### Tuning the volume per atom of Ru4Si3Ge (R3) by strain along [0001] under uniaxial stress

The aim is to find the strain along [0001] under uniaxial stress that gives Ru4Si3Ge (R3) a volume per atom of 13.675 Å³, to within 0.010 Å³. Runs with PBE in VASP settle the question. Runs are available only at the following settings: -1.5, -0.75, 0, +0.75 and +1.5 %.

A first run at 0 % yields 13.621 Å³. Going to +0.75 % is the natural next step, because the value is too low and stretching a crystal usually gives it more volume. The run at +0.75 % gives 13.673 Å³. The result lies within the tolerance, and the search is finished.